Searching over the share of Ge replaced by C for a chosen density of Si3Ge (P-4m2)

The question is at which share of Ge replaced by C the density of Si3Ge (P-4m2) reaches 3.12 g/cm³, within 0.01 g/cm³. I answered it with calculations using PET-MAD-S 1.6 in UPET. The available runs are at 0, 25, 50, 75 and 100 %, and computing at any other setting was not possible.

At 0 %, the first calculation comes out at 3.14 g/cm³. With the first run at the end of the range already too high, the search could only move one way. Running 50 % gave 3.01 g/cm³. The runs at 0 % and 50 % fall on either side of the target. Going to 25 %, between the two, gives 3.08 g/cm³. In the end no available setting works. The target, 3.12 g/cm³, lies between the results of the neighbouring settings 0 % and 25 %, and both fall outside the tolerance. 0 % is closest, at 3.14 g/cm³, and a straight-line estimate between the two puts the target near 8 %.